Biaxial strain in the (001) plane needed for the target mean nearest-neighbour distance of Si11Sn (P-4m2)

At which biaxial strain in the (001) plane does the mean nearest-neighbour distance of Si11Sn (P-4m2) come to 2.403 Å, within 0.001 Å? We answer this with PET-OMat-S calculations in UPET. Calculations can be run at 0, +1, +2 and +3 % and at no other settings.

The first result, at +2 %, is 2.413 Å.

The value so far is too high. Since stretching a crystal usually moves its atoms apart, the next run used +1 %, which gave 2.403 Å. The target, 2.403 Å, is met within tolerance. Search complete.